## Choice of a crystal among crystals of space group P6_3/mcm by density

Which of 10 crystals of space group P6_3/mcm has a density of 7.9 g/cm³, within 0.3 g/cm³? The density is calculated with PBEsol in VASP 6.6.1, one candidate at a time.

The mean atomic mass of the candidates, known in advance, is listed below.

```
candidate  mean atomic mass (u)
Tl2CO3                    78.13
Ti3V2Si3                  41.22
Hf3Cr2Al3                 90.05
Zr5CdPb3                 132.24
Hf5Si3                   122.09
Hf5GaSn3                 146.48
Hf5Ga3                   137.70
Zr3Ti2Ge3                 73.41
Sr6GaN5                   55.46
Na2CO3                    17.66
```

The search is guided by a trend seen in earlier results for crystals of space group P6_3/mcm: where the mean atomic mass is higher, the density is mostly higher as well.

For the first candidate, Hf5Ga3, the density comes out as 12.0 g/cm³. Since the value lies above the target, Tl2CO3 is chosen next for its lower mean atomic mass of 78.13 u. It yields 8.0 g/cm³. This is the crystal that was looked for, and the search stops here.